**Finding the strain along [0001] under uniaxial stress that gives AuSn (NiAs type) a chosen volume per atom**

In this search, the setting that changes is the strain along [0001] under uniaxial stress, and the goal is a volume per atom of 23.05 Å³ for AuSn (NiAs type), within 0.01 Å³. All runs use PET-MAD-S 1.6 in UPET 0.3.1. Only the following settings can be computed: -1, -0.5, 0, +0.5 and +1 %.

At 0 %, the starting point, the result is 22.96 Å³. The value so far is too low. Since stretching a crystal usually gives it more volume, the next setting to try is +0.5 %, on the side this points to. It gives 23.01 Å³. Following a straight line through the latest two runs leads to roughly +0.90 %. At +1 %, the closest setting, the value is 23.05 Å³. The target of 23.05 Å³ has now been reached closely enough, and the search finishes after three runs.

Here are the same runs again, set out in a table in the sequence in which they were done.

| strain (%) | volume per atom (Å³) |
|---|---|
| 0 | 22.96 |
| 0.5 | 23.01 |
| 1 | 23.05 |